## Searching crystals that contain oxygen for a target refractive index

The aim is a refractive index of 2.01 (within 0.03) among 11 crystals that contain oxygen. r2SCAN calculations in the unnamed plane-wave code treat one candidate at a time. As a starting point, the table below gives the minimum direct gap of each candidate from earlier calculations.

| candidate | minimum direct gap (eV) |
|---|---|
| YGaCO (P6_3mc) | 2.94 |
| GaHO2 (Pmn2_1) | 4.10 |
| LaClO (P4/nmm) | 4.57 |
| Hf3SnO8 (P-43m) | 4.75 |
| LuYIn2O6 (Imm2) | 2.80 |
| Li2O (antifluorite) | 6.20 |
| Sr2HfGeO6 (Fm-3m) | 5.38 |
| Sr2Sb2S3O2 (C2/m) | 1.44 |
| KNbO3 (Amm2) | 3.40 |
| Ca3Ta2O8 (R-3m) | 4.80 |
| ZnGeO3 (R3c) | 2.46 |

Within crystals that contain oxygen, previous results link a larger minimum direct gap mostly to a lower refractive index. The next candidate is chosen with this in mind.

The calculation for Hf3SnO8 comes first and returns 2.17. A larger minimum direct gap is needed, and Sr2HfGeO6 (5.38 eV) is calculated next, returning 2.00. Since this agrees with the target of 2.01, the search ends with this crystal.